### Matching a target mean nearest-neighbour distance within crystals of three elements

Using SevenNet-l3i5 in SevenNet, we calculate the mean nearest-neighbour distance of 13 crystals of three elements one by one until one comes within 0.03 Å of 1.92 Å. For each candidate the mean atomic mass is already available:

\begin{tabular}{lr}
\hline
candidate & mean atomic mass (u) \\
\hline
ScBiO3 (Pnma) & 60.39 \\
SrSnO3 (cubic perovskite) & 50.87 \\
NbAlO4 (P2/c) & 30.65 \\
CrMoN2 (P-3m1) & 43.99 \\
FeNiCu (P3m1) & 59.36 \\
Nb3CN2 (P-6m2) & 53.12 \\
Ni3Pd3Sn2 (Pmm2) & 91.59 \\
Ti4PC (I-4m2) & 39.08 \\
Mn2SiGe (P2\_1) & 52.65 \\
ScAlO3 (R-3) & 23.99 \\
CoOsSb4 (P2/m) & 122.70 \\
TiNbN2 (P4/mmm) & 42.20 \\
Al4Ni2Mo3 (C222) & 57.02 \\
\hline
\end{tabular}

In earlier results for crystals of three elements, the crystals with a larger mean nearest-neighbour distance were mostly the ones with a higher mean atomic mass, so we use the mean atomic mass to guide the search.

Our first calculation is for CoOsSb4. The result is 2.57 Å.

To bring the value down, we choose a crystal with a lower mean atomic mass, namely Nb3CN2 (53.12 u). The result is 2.26 Å.

The result is above the target, so we move to a lower mean atomic mass and try NbAlO4, at 30.65 u. It gives 1.91 Å.

This crystal meets the target of 1.92 Å within the tolerance, and the search ends.